The task is to find the biaxial strain in the (001) plane that brings the minimum optical phonon frequency of SnO2 (rutile) to 127.01 cm⁻¹, within 1.00 cm⁻¹. Each run is a calculation with MACE-MPA-0 in MACE. The choice of setting is limited. A run can be made at -1, 0, +1 and +2 % only.

A first calculation at -1 % yields 102.57 cm⁻¹. The value from the first run is too low. That run used the outermost setting, so nothing lies further in that direction. We therefore turn to 0 %, and obtain 112.47 cm⁻¹.

The last two runs define a straight line. It meets the target at roughly +1.5 %. The closest setting available is +1 %, with a result of 120.86 cm⁻¹. Drawing a straight line through the last two points, we expect the target near +1.7 %. The run at +2 %, the nearest setting, gives 127.63 cm⁻¹. The result is close enough to 127.01 cm⁻¹. The search is complete after four runs.